A sequence of runs with PBE in Quantum ESPRESSO 7.5 is carried out to identify the biaxial strain in the (0001) plane at which the maximum atomic spin moment of CaNi4O8 (R-3m) equals 1.11 μB within 0.01 μB. The settings considered here are restricted to -3.6, -2.4, -1.2 and 0 %.

A first calculation at 0 % gives 1.34 μB. Since the result at the outermost setting already exceeded the target, only settings on one side were left. The calculation was then repeated with -1.2 %, which gave 1.27 μB. A straight line through the last two runs reaches the target at about -3.9 %. The nearest available setting, -3.6 %, gives 1.11 μB. The target is thus reached within the tolerance, and the search was completed after three runs.